**Search over pressure for a chosen volume per atom of CoNi2RuSi8 (R-3m)**

The question is which pressure brings the volume per atom of CoNi2RuSi8 (R-3m) to 12.439 Å³, within 0.030 Å³. Each run uses HISS in the unnamed plane-wave code. Runs can be made at 0, 3, 6, 9 and 12 GPa and at no other settings.

Run one: 0 GPa, with 12.947 Å³. Because pressure lowers the volume per atom, a value that is too high points to 3 GPa. That setting gives 12.761 Å³.

On a straight line through the last two points, the target lies at about 8.2 GPa. A run at the nearest setting, 9 GPa, gives 12.429 Å³. That is close enough to 12.439 Å³, within tolerance, so no further run is made.